Problem: 8 crystals of space group P-6m2 are candidates for a net spin moment per atom of 0.59 μB, within 0.04 μB. We calculate them one by one with PW91 in FLEUR. All crystal structures had first been relaxed with PBE. From earlier calculations, the candidates have the following values of density of states near the Fermi level.

| candidate | DOS within 0.2 eV of the Fermi level (states/eV per atom) |
|---|---|
| AlCo4Ge | 1.6 |
| Cr2AsP | 0.6 |
| InCo4Ge | 1.8 |
| Cr2BiP | 0.5 |
| Fe3Pd | 1.2 |
| Ni3Pd | 2.1 |
| Ru4SiGe | 1.3 |
| Co3Pd | 1.0 |

For crystals of space group P-6m2, earlier results show that those with a higher density of states near the Fermi level mostly have a smaller net spin moment per atom, so the choice follows density of states near the Fermi level.

We start with InCo4Ge: 0.64 μB. To bring the value down, we choose a higher density of states near the Fermi level. Ni3Pd has 2.1 states/eV per atom and gives 0.59 μB. This crystal meets the tolerance and ends the search.